A wanted mean nearest-neighbour distance for Ti3Al5 (Pmmm): finding the right strain along [100] under uniaxial stress

The task is to find the strain along [100] under uniaxial stress at which Ti3Al5 (Pmmm) has a mean nearest-neighbour distance of 2.7355 Å, within 0.0010 Å. For this, calculations are made with PBEsol in GPAW. The choice of settings is limited, since a run can be set up only at -2, -1, 0, +1 and +2 %.

To begin with, a calculation is made at 0 %. It gives 2.7439 Å.
The result obtained so far is too high. This can be corrected by using the fact that stretching a crystal usually moves its atoms apart. On that basis -1 % is chosen, giving 2.7359 Å.
This is within the tolerance, so the search is complete.